At which biaxial strain in the (001) plane does TiAl (P4/mmm) have a Drude plasma energy of 4.68 eV? A deviation of up to 0.02 eV is accepted. The search uses PBE calculations run in VASP. The set of accessible settings is limited to -1.5, 0, +1.5 and +3 %.

At +3 %, the first run gives 4.65 eV.

Step one took the extreme setting. The value came out too low. This leaves settings on a single side. +1.5 % is chosen next. The result is 4.73 eV.

The settings +1.5 % and +3 % are neighbours in the range. The target of 4.68 eV lies between their results. Neither result is within the tolerance. The closer one is +3 %, with 4.65 eV. A straight line between the two results reaches the target at about +2.4 %.